# The electron affinity of films with (11-20) faces and a search for a target value

Our candidates are 13 films with (11-20) faces. The goal is an electron affinity of 3.282 eV, within 0.060 eV. Each calculation uses LDA in VASP and covers one crystal. We already know the band gap of each candidate from earlier calculations:

| candidate | crystal structure | film | band gap (eV) |
|---|---|---|---|
| InCuPI(11-20) | R3m | 18.6 Å | 0.79 |
| Al2Ga3As2P3(11-20) | R3m | 3.9 Å | 1.74 |
| HfSiC2(11-20) | P3m1 | 10.0 Å | 1.33 |
| Pb3SeS2(11-20) | P-3m1 | 8.4 Å | 1.06 |
| LiNbO3(11-20) | R3c | 5.1 Å | 3.54 |
| CdHgSeS(11-20) | P3m1 | 4.2 Å | 1.77 |
| ZnCdPF(11-20) | P-6m2 | 4.0 Å | 1.61 |
| AlInAsP(11-20) | R3m | 8.1 Å | 1.21 |
| K2BrCl(11-20) | R-3m | 4.4 Å | 4.28 |
| MgSiO3(11-20) | R-3 | 9.4 Å | 3.74 |
| Pb2SeS(11-20) | R3m | 6.3 Å | 0.39 |
| Zn5TeSe4(11-20) | R3m | 4.0 Å | 2.35 |
| InAlSb2(11-20) | R3m | 8.9 Å | 0.71 |

We can lean on earlier results for films with (11-20) faces. In those, crystals with a larger band gap mostly had a smaller electron affinity. The choice follows this trend.

We start with InCuPI(11-20). The result is 4.305 eV. That is too high. So next we pick a crystal with a larger band gap: CdHgSeS(11-20), at 1.77 eV. It gives 4.122 eV. This is too high, so we go to a crystal with a larger band gap. That is LiNbO3(11-20), with 3.54 eV. Its result is 3.384 eV. From the last two results, a straight line points to a band gap of roughly 3.78 eV. We take MgSiO3(11-20), with 3.74 eV, as the closest. It gives 3.272 eV. It meets the target within the tolerance. We have found our crystal.